Using FLEUR with LDA (VWN), several runs were made to find the biaxial strain in the (111) plane at which SrSnO3 (cubic perovskite) has a minimum direct gap of 1.784 eV, allowing a difference of 0.050 eV. A separate method, HSE06, was used to relax the crystal structures before these calculations were made. Only a fixed set of settings is available for the runs, namely -1.5, 0, +1.5 and +3 %.

A first run is made at +3 %, and it gives 1.410 eV.

Since the first result was too low and it came from the setting at the very end of the range, the search had to move in the only direction left. This led to +1.5 %, which gave 1.774 eV.

The result is within the tolerance, so the search is complete after two runs.